The question was which of 11 crystals of two elements had an effective electron mass of 0.54 mₑ, within 0.02 mₑ. We calculated the effective electron mass one candidate at a time, with LDA in VASP 6.6.1. Before any of this, the crystal structures had been relaxed with PBE+D3(BJ). Earlier calculations had already given us the minimum direct gap of all the candidates. They are listed here.

```
candidate       minimum direct gap (eV)
InSe (C2/m)                         0.9
GeF2 (Pnma)                         4.2
MoSe2 (R3m)                         1.5
AlS (P6_3mc)                        2.3
GaSe (P6_3mc)                       0.6
Bi2S3 (Pnma)                        1.2
CdSe5 (Pmn2_1)                      0.4
InS (P6_3mc)                        0.5
Sb2Te3 (Pnma)                       0.3
GaSe (P-6m2)                        0.5
GaS (P6_3/mmc)                      1.4
```

Among crystals of two elements, earlier results showed a larger minimum direct gap mostly going with a larger effective electron mass, and that guided which candidate we picked.

The search began with InS, at 0.11 mₑ.

That was too low, so the next crystal had a larger minimum direct gap. It was AlS, with 2.3 eV, and it gave 0.55 mₑ.

That result met the target, and we were done after two runs.